Among 13 crystals that contain phosphorus, the aim is one with a density of 3.20 g/cm³, within 0.20 g/cm³. Candidates are calculated one after another with PBEsol in VASP. Each candidate's mean atomic mass is known beforehand and listed here.

```
candidate	structure	mean atomic mass (u)
Ti3Mn3InP	Amm2	56.78
In3As2P	Imm2	87.55
In4PN3	P-43m	66.53
AlGaPN	Pmn2_1	35.42
Hg4P	R-3m	166.67
Sr3P2O8	R-3m	34.83
Al2In4SbP5	Cm	65.82
Al2B2PN3	Fmm2	18.57
NiP	NiAs type	44.83
AlGa4InAs5P	Cm	68.86
B12AsP	R3m	16.83
Nb3AsP2	C2	69.26
WMoSb2P2	Cm	97.54
```

Among crystals that contain phosphorus, a higher mean atomic mass has mostly gone with a higher density in earlier results. That guided the choice here.

AlGa4InAs5P comes first. The calculation gives 4.94 g/cm³.

Since the value is too high, the next choice is NiP, whose mean atomic mass is lower at 44.83 u. The result is 6.15 g/cm³.

Against the rule of thumb, NiP moved the value away from the target. The mean atomic mass evidently does not decide alone. I continued from there. Since the value is too high, the next choice is B12AsP, whose mean atomic mass is lower at 16.83 u. The result is 3.13 g/cm³.

So this crystal is the one that was wanted, and no further candidates need to be checked.